The question is which of these 10 crystals of space group P2_1/c has a minimum direct gap of 2.46 eV, within 0.07 eV. The minimum direct gap is calculated with PBEsol in GPAW 26.7.0, one candidate at a time.

Earlier calculations give the formation energy for every candidate, listed below.

| candidate | formation energy (eV/atom) |
|---|---|
| YCuSe2 | −1.258 |
| BaLa2ZrO6 | −3.210 |
| LuScAl2S6 | −1.418 |
| CsBSe3 | −0.582 |
| LuScAl2O6 | −3.117 |
| TiGeO4 | −2.388 |
| ScTaO4 | −3.223 |
| TiSe2O6 | −1.560 |
| LuScAl2Se6 | −1.143 |
| HgPdO2 | −0.422 |

Earlier results for crystals of space group P2_1/c show that those with a higher formation energy mostly have a smaller minimum direct gap. That guides the choice of the next candidate.

The first candidate is TiGeO4, with a minimum direct gap of 1.47 eV. To bring the value up, the next candidate has a lower formation energy: BaLa2ZrO6 (−3.210 eV/atom). The result is 2.42 eV. This is close enough to 2.46 eV, and the search ends here after two runs.